**Screening films with (111) faces for a target surface energy**

Among 12 films with (111) faces, a crystal with a surface energy of 3.790 J/m², within 0.070 J/m², was sought. Candidates were calculated one after another using r2SCAN in VASP.

Earlier calculations had already given mean nearest-neighbour distance for every candidate. These values are listed below.

| candidate | crystal structure | film | mean nearest-neighbour distance (Å) |
|---|---|---|---|
| Rb2PtI6(111) | Fm-3m | 12.9 Å | 2.96 |
| Cu3Pt(111) | Cu3Au type | 4.2 Å | 2.54 |
| YIn3(111) | Cu3Au type | 7.9 Å | 3.19 |
| Pd3Sn(111) | Cu3Au type | 6.9 Å | 2.79 |
| Rb2S(111) | antifluorite | 4.5 Å | 3.37 |
| Cs2PtI6(111) | Fm-3m | 6.5 Å | 2.98 |
| Cr(111) | bcc | 11.4 Å | 2.32 |
| MgAg3(111) | Cu3Au type | 7.1 Å | 2.91 |
| CaCl2(111) | fluorite | 3.8 Å | 2.94 |
| SrCa3(111) | Cu3Au type | 12.9 Å | 3.95 |
| ThTl3(111) | Cu3Au type | 8.2 Å | 3.28 |
| Ni3Ge(111) | Cu3Au type | 8.1 Å | 2.47 |

For films with (111) faces, earlier results indicated that surface energy mostly fell as mean nearest-neighbour distance rose, with a larger mean nearest-neighbour distance giving a lower surface energy. Candidates were chosen accordingly.

For the first candidate, ThTl3(111), the calculated surface energy was 0.756 J/m². To bring the value up toward the target, Cr(111) was taken next for its smaller mean nearest-neighbour distance of 2.32 Å. The result was 3.783 J/m². This crystal met the tolerance, and the search ended with it. In total, two runs were made.